## Selecting from crystals of two elements by refractive index

Exercise: search 13 crystals of two elements for a refractive index of 1.99. The tolerance is 0.05. We calculate one candidate at a time with PBEsol in VASP 6.6.1.

We already know the band gap for every candidate from earlier calculations. They are collected in the following table.

```
candidate,structure,band gap (eV)
YF3,R-3c,7.3
MgTe,rock salt,0.4
Li3P,P6/mmm,0.9
CaO2,I4/mmm,2.9
MgO,Pm-3n,2.8
TiO2,P2_1/c,2.2
GaN,zinc blende,1.7
Li2S3,Cmc2_1,1.4
Rb2S,antifluorite,2.0
GeO2,P3_121,3.4
SrO,P6_3/mmc,2.6
SiSe2,C222_1,1.8
SiSe2,P3_221,1.4
```

For crystals of two elements, earlier results link the band gap to the refractive index. A larger band gap mostly comes with a lower refractive index. The search follows this trend.

We start with Rb2S. The calculation gives 1.81. We are below the target. We therefore move to a smaller band gap. The candidate SiSe2 (P3_221) has 1.4 eV and gives 2.89. A linear estimate from the last two results suggests a band gap of about 1.9 eV. Among those left, SiSe2 (C222_1) is nearest, at 1.8 eV. Its result is 2.64. Step one is to fix the range. By the search rule and the results so far, the band gap of the wanted crystal lies between 1.8 eV and 2.0 eV. Step two is to compare the untried candidates with this range. No candidate falls within it. The closest result stays with Rb2S, at 1.81.